A target minimum direct gap: choosing among crystals of space group Cmm2

Which of 15 crystals of space group Cmm2 has a minimum direct gap of 1.7 eV, within 0.1 eV? We calculate the minimum direct gap for one candidate at a time, with PBEsol in the unnamed plane-wave code.

Here is the formation energy of each candidate, as found in earlier calculations.

| candidate | formation energy (eV/atom) |
|---|---|
| V2MoO8 | -2.1684 |
| Nb2MoO8 | -2.4248 |
| Hf2SiSnO8 | -2.7829 |
| Ba3HfTi2O9 | -3.2898 |
| ZnCd3Se2S2 | -0.6269 |
| Zn2Hg3Pb3Se8 | -0.3014 |
| Cs3Rb3IBr2Cl3 | -1.8763 |
| Mg2BiSb3O12 | -1.6817 |
| Zr2HfTiO8 | -3.3605 |
| Ti2SiSnO8 | -2.6128 |
| ZrSiGe2O8 | -2.3146 |
| Ba3Ti2SnO9 | -2.9203 |
| Zr2TiGeO8 | -2.8861 |
| Zr2SiSnO8 | -2.7487 |
| Mg2Sb3AsO12 | -1.7488 |

Earlier results show a rule for crystals of space group Cmm2: if the formation energy is higher, the minimum direct gap is mostly smaller. The choice follows this rule.

The first candidate is Ba3Ti2SnO9, with a minimum direct gap of 2.5 eV. Too high. We pick a crystal with a higher formation energy, V2MoO8 (-2.1684 eV/atom), and get 1.3 eV. A linear estimate from the last two results points to a formation energy near -2.4190 eV/atom. The closest remaining candidate is Nb2MoO8, at -2.4248 eV/atom, which gives 1.7 eV. This is the crystal we were looking for.